### Biaxial strain in the (100) plane as a control parameter for the volume per atom of TaNbCo6 (P4/mmm)

The question addressed here is at which biaxial strain in the (100) plane the volume per atom of TaNbCo6 (P4/mmm) reaches 11.80 Å³, within 0.03 Å³. It is answered by PBE calculations in VASP 6.6.1. Calculations can be carried out only at -2.4, -1.2, 0, +1.2 and +2.4 %.

The search begins at 0 %, where the value is 11.97 Å³.

The current value is too high. It is known that stretching a crystal usually gives it more volume. The search therefore moves to -2.4 %, which yields 11.67 Å³.

Linear estimation from the last two results places the target near -1.4 %. The closest setting available is -1.2 %, where the value is 11.82 Å³.

This value meets the target of 11.80 Å³ within the tolerance, and no further run is needed.

The following table collects all runs described above, in chronological order.

```
strain (%)	volume per atom (Å³)
0	11.97
-2.4	11.67
-1.2	11.82
```